The aim was to find the pressure at which the lattice parameter b of InCuH2O2 (C2) reached 5.38 Å, within 0.04 Å. This was answered with PBEsol calculations in VASP 6.6.1. Runs were possible only at the following settings: 0, 4, 8 and 12 GPa.

The first run, at 0 GPa, gave 5.73 Å.

So far the value had been too high. It is known that pressure usually shortens the lattice parameters. On that basis 4 GPa was chosen next, and it gave 5.40 Å.

With this the target was reached within the tolerance. The search took two runs in total.